At which pressure does the density of HfTi7Si7Ge (Pm) come to 5.395 g/cm³, within 0.008 g/cm³? This is answered with calculations in VASP, using r2SCAN. The only settings that can be computed are 0, 1.5, 3 and 4.5 GPa.

A first calculation at 0 GPa yields 5.344 g/cm³. The current value is too low. From physics, pressure raises the density. The search therefore moves to 1.5 GPa. This run gives 5.396 g/cm³. This is within the tolerance of the target. The search stops here.